I want to find which of 11 crystals of two elements has a Debye temperature of 196.44 K, within 10.00 K. I calculate the Debye temperature one candidate at a time with SevenNet-0 in SevenNet.

For reference, here is the mean nearest-neighbour distance of every candidate from earlier calculations.

| candidate | structure | mean nearest-neighbour distance (Å) |
|---|---|---|
| Si5Sn7 | Cm | 2.550 |
| NiS | rock salt | 2.370 |
| Si5Ge3 | P-43m | 2.389 |
| TiPd | P4/mmm | 2.793 |
| RbF | rock salt | 2.863 |
| YBi2 | Cmce | 3.195 |
| HfO2 | rutile | 2.097 |
| GdAg | CsCl type | 3.189 |
| HfO2 | P2_1/c | 2.085 |
| CaCl2 | fluorite | 2.924 |
| Si2Sn3 | Cm | 2.546 |

For crystals of two elements, earlier results suggest that the Debye temperature is mostly lower when the mean nearest-neighbour distance is larger. I pick the next candidate with this in mind.

The first candidate is Si5Sn7, and its Debye temperature comes out as 185.41 K. To bring the value up I go to a smaller mean nearest-neighbour distance: Si2Sn3 at 2.546 Å gives 203.78 K. So this is the one, found after two runs.